Search over 13 crystals that contain molybdenum for a formation energy of -0.9761 eV/atom, within 0.0400 eV/atom. One LDA calculation per candidate, run in SIESTA. Known mean nearest-neighbour distances of the candidates, from earlier calculations:

| candidate | structure | mean nearest-neighbour distance (Å) |
|---|---|---|
| TaNbMo2As8 | Cm | 2.566 |
| W2Mo | Fmmm | 2.710 |
| TiTaMoSi6 | P2 | 2.516 |
| TiNbMo2 | C2/m | 2.686 |
| CuMo3 | Cu3Au type | 2.708 |
| CaMoPb2O6 | Fm-3m | 2.128 |
| WMoAs2I2 | P-6m2 | 2.666 |
| TaMo | P4/nmm | 2.731 |
| ZrMoTe2Se2 | Pm | 2.643 |
| WMo3Se8 | Pm | 2.536 |
| WMoS4 | Pmn2_1 | 2.396 |
| Mo4Te5SeS2 | P3m1 | 2.586 |
| Ta2WMoSi8 | Cmm2 | 2.612 |

Earlier results for crystals that contain molybdenum show that those with a larger mean nearest-neighbour distance mostly have a higher formation energy. This guides the choice of the next candidate.

1. First candidate: TaMo, formation energy -0.1444 eV/atom.
2. Too high, so a crystal with a smaller mean nearest-neighbour distance is next: TiTaMoSi6 (mean nearest-neighbour distance 2.516 Å). It gives -0.6101 eV/atom.
3. A linear estimate puts the target at a mean nearest-neighbour distance of about 2.347 Å. WMoS4 comes nearest with 2.396 Å and yields -0.9709 eV/atom.

The search ends with WMoS4 at -0.9709 eV/atom. Target -0.9761 eV/atom, three runs in total.